# Reaching a set volume per atom in NaZnSb (P4/nmm) by varying the biaxial strain in the (001) plane

Which biaxial strain in the (001) plane puts the volume per atom of NaZnSb (P4/nmm) at 23.486 Å³, within 0.060 Å³? Calculations with PET-OMAD-S in UPET settle it. Runs are only available at -2, -1, 0, +1 and +2 %.

I started at +1 % and got 24.103 Å³. So far the result is too high. Because stretching a crystal usually gives it more volume, the setting moves to -1 %, which gives 23.509 Å³. That is close enough, so the search stops after two runs.